To locate the biaxial strain in its plane that brings the band gap of NaBiCl4 (single layer) to 2.59 eV (tolerance 0.01 eV), we carried out a series of PBEsol calculations with GPAW 26.7.0. Calculations are available only at the following settings: 0, +1, +2 and +4 %.

At 0 %, the calculation gives 2.76 eV.

The first run used the extreme setting and returned a value that was too high. This left settings on a single side of it, of which +1 % was tried next. The result was 2.73 eV.

The value approached the target but did not reach it. A run further along, at +2 %, gives 2.68 eV.

The straight line through the last two points meets the target at roughly +3.8 %. We therefore ran +4 %, the nearest available setting, and obtained 2.59 eV.

The tolerance is thus satisfied, and the search terminates after four runs.